Finding the strain along [001] under uniaxial stress at which Ge3SnO8 (P2) reaches a target minimum direct gap

For Ge3SnO8 (P2), we look for the strain along [001] under uniaxial stress that brings the minimum direct gap to 1.76 eV, allowing a deviation of 0.02 eV, and we do so by running PBEsol+D3(BJ) calculations in GPAW. The starting point for these calculations was a set of structures already relaxed with PBEsol. In answering this, we are restricted to the settings at which a run can be made, namely -2, -1, 0, +1 and +2 %.

We begin at 0 %, where the calculation yields 1.61 eV. That lies below the target. With only one run we do not yet know which way to move, so we add a run at +1 %, which yields 1.53 eV. By a linear estimate from the last two runs, the target should lie at about −1.9 %. The run at −2 %, the nearest setting available, gives 1.75 eV. This meets the target of 1.76 eV within the tolerance, which brings the search to an end.